### Pressure as a control parameter for the lattice parameter c of B6P (R-3m)

This section describes a search for the pressure that brings the lattice parameter c of B6P (R-3m) to 11.6770 Å, with a tolerance of 0.0050 Å. All runs use LDA in Quantum ESPRESSO. No setting other than 0, 1.5, 3 and 4.5 GPa can be used in a run.

The initial setting is 0 GPa, for which the calculation gives 11.7079 Å. The next setting is 3 GPa, since the value so far is too high and pressure usually shortens the lattice parameters. The run with 3 GPa returns 11.6443 Å. The last two runs are joined by a straight line, which meets the target at roughly 1.5 GPa. A run at 1.5 GPa, the nearest available setting, yields 11.6755 Å. This result is accepted as within the tolerance, and the search is concluded.